## Finding the biaxial strain in the (0001) plane that gives InSe (R3m) the volume per atom we want

The question here is simple: which biaxial strain in the (0001) plane gives InSe (R3m) a volume per atom of 27.224 Å³, to within 0.080 Å³? We answer it step by step with HSE06+D3(BJ) calculations in VASP. Runs are possible at -3, -2, -1 and 0 %, and at no other settings in between or beyond these.

A first run at −1 % returns 27.676 Å³. So far the value is too high. Since stretching a crystal usually gives it more volume, the next setting to try is −3 %, which gives 26.995 Å³. If we draw a straight line through the last two results, it meets the target at roughly −2.3 %. We therefore run at −2 %, the closest available setting, and get 27.385 Å³. Between the neighbouring settings −3 % and −2 %, the result passes the target of 27.224 Å³, yet neither lands within the tolerance. The search therefore ends without a match. The nearest result is 27.385 Å³, for −2 %, and interpolating in a straight line puts the target at about −2.4 %.

The runs discussed above are collected in the table below, in the order in which they were carried out.

<table>
<tr><th>strain (%)</th><th>volume per atom (Å³)</th></tr>
<tr><td>−1</td><td>27.676</td></tr>
<tr><td>−3</td><td>26.995</td></tr>
<tr><td>−2</td><td>27.385</td></tr>
</table>